This section seeks the biaxial strain in the (001) plane that brings the band gap of NbAlO4 (C2/m) to 5.04 eV within 0.01 eV, using a series of HSEsol calculations in the unnamed plane-wave code. Relaxation of the crystal structures was carried out in advance with PBE. The set of settings at which calculations were possible is limited to -4.5, -3, -1.5 and 0 %.

The search begins at −3 %, where the value obtained is 5.14 eV.

The value lies above the target. To establish the direction in which to proceed, a second run is made at 0 %, with the result 5.04 eV.

With this result inside the tolerance, the search is complete after two runs.